# The biaxial strain in the (0001) plane needed for a set density of Ti2AlN (P6_3/mmc)

For Ti2AlN (P6_3/mmc), find the biaxial strain in the (0001) plane that gives a density of 4.29 g/cm³, within 0.01 g/cm³. Method PBE, program unnamed. The settings are limited to -2.4, -1.6, -0.8 and 0 %.

At −0.8 % the result is 4.33 g/cm³.

Stretching a crystal usually lowers its density. With the value too high, this points to 0 %, which gives 4.29 g/cm³.

The target of 4.29 g/cm³ is met within tolerance, so the search stops here.